## Controlling the Fermi velocity of ZrNbN2 (P4/mmm) with the biaxial strain in the (001) plane: a worked exercise

Exercise: find the biaxial strain in the (001) plane for which the Fermi velocity of ZrNbN2 (P4/mmm) equals 7.949 ×10⁵ m/s to within 0.030 ×10⁵ m/s. We use PBE, as implemented in CP2K 2026.2. The allowed settings are 0, +1.2, +2.4 and +3.6 %, and no others.

The first run is at 0 %. It gives 8.303 ×10⁵ m/s. The first setting lies at the end of the range. Its value is too high. So the search continues on the one side that is left, with +2.4 %. This gives 7.963 ×10⁵ m/s. The tolerance is met. The search took two runs.